## Sc7InN8 (P2/m): locating a target lattice parameter b as a function of pressure

For Sc7InN8 (P2/m), the pressure yielding a lattice parameter b of 3.186 Å to within 0.003 Å is sought. PET-OMat-S calculations with UPET are used for this purpose. Only the settings 0, 3, 6 and 12 GPa were accessible to the calculations.

The search is started at 0 GPa, where 3.216 Å is obtained. The current value was too high. Given that pressure usually shortens the lattice parameters, a run at 6 GPa was carried out, and 3.185 Å was found. The target of 3.186 Å is thus met within the tolerance, and no further runs were required.